## Search among crystals of space group I-42d that contain selenium for a target effective hole mass

This search looked among 10 crystals of space group I-42d that contain selenium for one with an effective hole mass of 0.059 mₑ, within 0.008 mₑ. Candidates were calculated one after another using PBEsol in VASP 6.6.1. Values of the band gap were available from earlier calculations for all candidates. They are collected in the table below.

\begin{tabular}{lr}
\hline
candidate & band gap (eV) \\
\hline
LiGaSe2 & 2.118 \\
Ga2GeSe & 0.333 \\
MgZnSe2 & 1.874 \\
CuBSe2 & 1.356 \\
AlAgSe2 & 1.079 \\
B2SeC & 0.571 \\
NaAlSe2 & 2.525 \\
KGaSe2 & 1.730 \\
NaInSe2 & 1.389 \\
NaGaSe2 & 1.737 \\
\hline
\end{tabular}

Among crystals of space group I-42d that contain selenium, a larger band gap mostly went with a larger effective hole mass in earlier results, and the search made use of this. The first candidate was KGaSe2, with an effective hole mass of 0.524 mₑ. This was too high, so a crystal with a smaller band gap came next: Ga2GeSe, with a band gap of 0.333 eV. It gave 0.065 mₑ. This crystal met the target of 0.059 mₑ and was therefore the one sought.